# LiH2N (I-4): setting the band gap by biaxial strain in the (110) plane

Goal: find the biaxial strain in the (110) plane at which the band gap of LiH2N (I-4) reaches 3.387 eV, within 0.010 eV. Calculations with PBEsol in Quantum ESPRESSO are used to answer this. Runs can be done at -4.5, -3, -1.5 and 0 % only.

A first run is made at -4.5 % and gives 3.443 eV. With the starting run at the edge of the range and its value too high, all remaining candidates lie on one side. Result for -1.5 %: 3.326 eV. From the last two runs, a linear estimate gives roughly -3.1 %. The closest setting that can be run is -3 %, and it yields 3.388 eV. This meets the tolerance. Search finished.